In this exercise we ask at which share of Ge replaced by C the lattice parameter c of SiGe (Pm) reaches 9.821 Å, within 0.080 Å. We answer the question with GFN1-xTB calculations in tblite 0.8.0. For this task, the runs have been set up at 0, 33.3, 83.3 and 100 % and at no other settings.

A first run at 33.3 % gives a value of 9.256 Å. This is too low, and from a single run we cannot tell which way to go, so we make a second run at 100 %. It gives 8.171 Å. The last step went the wrong way, so we try 0 %, on the other side, which gives 9.857 Å. Since the value now falls within the tolerance, no further runs are needed, and the search finishes after three runs. For an exact value of 9.821 Å, interpolation between the runs gives a setting of about 2.0 %.